For TaMo3S8 (Imm2), the biaxial strain in the (010) plane is varied until the density is within 0.020 g/cm³ of 5.386 g/cm³. The runs use r2SCAN+D3(BJ) in VASP. Only the following settings can be computed: 0, +1.5, +3 and +4.5 %.

The search begins at 0 %, which gives 5.517 g/cm³. So far the result is too high. It is known that stretching a crystal usually lowers its density. This points to +3 % as the next setting, and it gives 5.247 g/cm³.

The last two runs define a straight line that meets the target at about +1.5 %. Running at the nearest available setting, +1.5 %, gives 5.380 g/cm³. With this result the target of 5.386 g/cm³ is met within the tolerance, after three runs in total.